Goal of this workflow: a volume per atom of 9.504 Å³ (within 0.020 Å³) for Al3GaO6 (Cm), reached by adjusting the biaxial strain in the (100) plane. Each run is a PET-MAD-S 1.6 calculation in UPET. Calculations are possible at -2, -1, 0, +1 and +2 %, and at no other settings.

The first run, at 0 %, gives 9.691 Å³. We know that stretching a crystal usually gives it more volume. With the current value too high, the workflow steps to −2 % and obtains 9.505 Å³. The result falls within the tolerance, which completes the search.